We search 12 films that contain aluminium for one with an ionisation energy of 5.55 eV (to within 0.08 eV), calculating candidates one by one with RPBE in VASP 6.6.1. Before the calculations, the structures were relaxed using PBEsol.

From earlier calculations, the candidates have the following values of band gap.

| candidate | crystal structure | film | band gap (eV) |
|---|---|---|---|
| AlCuO2(11-20) | P6_3/mmc | 7.1 Å | 1.58 |
| Al4SiO8(001) | C2/m | 22.1 Å | 2.74 |
| Al2InAsP2(11-20) | P3m1 | 8.0 Å | 1.35 |
| AlSb(110) | zinc blende | 13.1 Å | 0.65 |
| Al2AsP(11-20) | R3m | 11.8 Å | 1.12 |
| Al3Ga2Sb5(100) | C2 | 19.4 Å | 0.56 |
| AlN(10-10) | wurtzite | 10.8 Å | 2.70 |
| AlIn2P2N(11-20) | P3m1 | 5.8 Å | 0.72 |
| ScAlO3(11-20) | R3c | 10.1 Å | 3.99 |
| AlBSbAs(11-20) | R3m | 3.8 Å | 1.29 |
| AlAs(110) | zinc blende | 14.1 Å | 0.86 |
| Al5As2P3(100) | Imm2 | 7.9 Å | 1.35 |

Since earlier results for films that contain aluminium mostly pair a larger band gap with a higher ionisation energy, we choose candidates accordingly.

The first candidate is AlIn2P2N(11-20), with an ionisation energy of 5.00 eV.

The result is below the target. Next is Al2InAsP2(11-20), with a larger band gap of 1.35 eV, giving 5.38 eV.

The last two results point, on a straight line, to a band gap of about 1.63 eV. The nearest remaining crystal is AlCuO2(11-20), with 1.58 eV, giving 4.41 eV.

The result for AlCuO2(11-20) breaks the rule of thumb, a reminder that the band gap is not the only factor. The search continues. Since the value falls short, we try ScAlO3(11-20), whose band gap is larger at 3.99 eV. It gives 6.47 eV.

By a linear estimate the target lies at a band gap of about 2.91 eV. Al4SiO8(001) (2.74 eV) is the nearest candidate left and gives 6.40 eV.

The value is above the target. The next candidate should have a smaller band gap. AlN(10-10) has 2.70 eV, and it gives 5.51 eV.

The search ends here, since this crystal is the one that matches 5.55 eV.